Using PET-OMat-S in UPET 0.3.1, we look for the biaxial strain in the (001) plane at which the mean nearest-neighbour distance of Cu2ZnSnS4 (I-4) comes to 2.342 Å, with a tolerance of 0.001 Å. For this question, the available settings are 0, +1, +2 and +3 %, and we cannot compute any values in between.

We begin with a run at 0 %, which gives 2.340 Å.

The current value is too low, and stretching a crystal usually moves its atoms apart. The next setting is therefore +1 %. It returns 2.346 Å. The target of 2.342 Å lies between the results for 0 % and +1 %, two neighbouring settings, but neither result falls within the tolerance. The closest is 0 %, with 2.340 Å. A straight line between the two results reaches the target at about +0.3 %.